# Finding the share of Al replaced by Ga that gives Al2AsP (Pmc2_1) a chosen lattice parameter b

The share of Al replaced by Ga is varied until the lattice parameter b of Al2AsP (Pmc2_1) comes to 6.8651 Å, within 0.0010 Å. The runs use MACE-MPA-0 in MACE. Runs can only be done at 0, 25, 50, 75 and 100 %.

A first run at 75 % gives 6.8807 Å.
The value lies above the target. Since the direction is not yet known, a second run follows at 50 %. It gives 6.8731 Å.
A straight line through the last two points crosses the target at about 24 %. Of the available settings, 25 % is nearest. It gives 6.8654 Å.
This is within the tolerance, and the search ends after three runs.